The aim is to find the biaxial strain in the (10-10) plane at which Cu5AuSn6 (P-3m1) has a density of 9.06 g/cm³, within 0.03 g/cm³. Method: PBEsol in VASP. Calculations can be done at -3, -1.5, 0, +1.5 and +3 % and at no other setting.

At +3 % the result is 8.68 g/cm³. The value so far is too low. Since stretching a crystal usually lowers its density, the next setting is 0 %. It gives 8.94 g/cm³. A straight line through the last two runs reaches the target at about -1.4 %. The nearest available setting is -1.5 %, which gives 9.08 g/cm³. This meets the target of 9.06 g/cm³ within the tolerance, and the search ends after three runs.